The pressure at which Nb (bcc) reaches the wanted lattice parameter a

To find the pressure at which Nb (bcc) has a lattice parameter a of 3.2561 Å (within 0.0020 Å), I did a series of PBEsol runs with Quantum ESPRESSO 7.5. The set-up only allows runs at 0, 2, 4 and 6 GPa, so I can't check any intermediate values.

The first run, at 0 GPa, gave 3.2679 Å. Because pressure usually shortens the lattice parameters, a value that is too high tells you which side of the range to search. I therefore went to 2 GPa and got 3.2562 Å. That falls within the tolerance, so no further runs were needed.